The question is which biaxial strain in the (0001) plane brings the maximum zone-centre phonon frequency without LO shift of NaYAsBr (R3m) to 208.83 cm⁻¹, within 1.00 cm⁻¹. Calculations with LDA in the unnamed plane-wave code answer it. The set of possible settings is limited to -2, -1, 0, +1 and +2 %.

First setting: 0 %. Result: 210.63 cm⁻¹. That is too high. The direction is not yet clear, so a second run follows at −1 %. It gives 215.55 cm⁻¹. The result moved away from the target. So the search turns to +1 %, on the opposite side. The result is 205.83 cm⁻¹. Settings 0 % and +1 % are neighbours. Their results enclose 208.83 cm⁻¹. Neither is within the tolerance. The nearest result belongs to 0 %: 210.63 cm⁻¹. A linear estimate gives about +0.4 %.

For reference, each run from the steps above is listed here in sequence.

| strain (%) | max. phonon at Γ, no LO shift (cm⁻¹) |
|---|---|
| 0 | 210.63 |
| −1 | 215.55 |
| 1 | 205.83 |